Calculations with PBEsol in VASP are used to find, among 12 crystals that contain calcium, one whose effective electron mass is 0.163 mₑ within 0.010 mₑ. Candidates are taken one at a time.

Previous calculations give the band gap for each of the candidates. These values are set out in the table that follows.

| candidate | band gap (eV) |
|---|---|
| CaPb3Se2S2 (R-3m) | 0.6 |
| Ca5Mg3C16 (Fmmm) | 1.7 |
| SrCaTi2O6 (Pmm2) | 2.0 |
| CaLi6Cl8 (Fm-3m) | 5.9 |
| Ca2ScTaO6 (Fm-3m) | 3.1 |
| SrCaZrSnO6 (P4/mmm) | 2.1 |
| CaLa2S4 (I-42d) | 1.9 |
| CaSn2PbO6 (Pmm2) | 1.4 |
| Ca8Bi3SbO2 (Amm2) | 0.8 |
| CaLiHfNbO6 (F-43m) | 2.5 |
| Ca3Mg5C16 (Fmmm) | 1.7 |
| CaTiO3 (cubic perovskite) | 1.9 |

The choice is guided by earlier results for crystals that contain calcium: within that group, those with a larger band gap mostly show a larger effective electron mass. The search starts with CaLa2S4, which gives 0.532 mₑ. Too high, so the search moves to a smaller band gap. CaPb3Se2S2, at 0.6 eV, yields 0.170 mₑ. This crystal matches the target within the tolerance and is the one sought.